The question addressed here is which of 11 crystals of space group I-4m2 has a longitudinal speed of sound of 5.915 km/s, within 0.100 km/s. The longitudinal speed of sound is calculated with PET-OMat-S in UPET 0.3.1, one candidate at a time.

The table below lists the candidates together with their mean atomic masses, which are already known.

| candidate | mean atomic mass (u) |
|---|---|
| Hf2SiGeO8 | 48.8 |
| GaIn2Sb3 | 110.8 |
| Al2InAsP2 | 50.9 |
| In3SbP2 | 88.0 |
| GaIn2As3 | 87.4 |
| Ga2InSbN2 | 67.3 |
| GaIn2Sb2As | 103.0 |
| GaIn2Bi3 | 154.4 |
| Ga3As2P | 65.0 |
| In5As2N3 | 76.6 |
| GaIn2P3 | 65.4 |

The choice is guided by earlier results for crystals of space group I-4m2, in which those with a higher mean atomic mass mostly have a lower longitudinal speed of sound. The first candidate is GaIn2Sb3, whose longitudinal speed of sound comes out as 3.429 km/s. With the value too low, Hf2SiGeO8 is chosen next for its lower mean atomic mass of 48.8 u. Its result is 6.877 km/s. A straight line through the last two results puts the target at a mean atomic mass of about 66.1 u. GaIn2P3 comes nearest among those left, at 65.4 u. It gives 4.987 km/s. A straight line through the last two results puts the target at a mean atomic mass of about 57.2 u. Of those left, Al2InAsP2 comes nearest (50.9 u), and it gives 5.782 km/s. The search ends here without a match. Taken together with the guiding rule, the results so far place the mean atomic mass of the wanted crystal between 48.8 u and 50.9 u, yet none of the untried candidates falls in this interval. The closest result, obtained after four runs, was that of Al2InAsP2, at 5.782 km/s.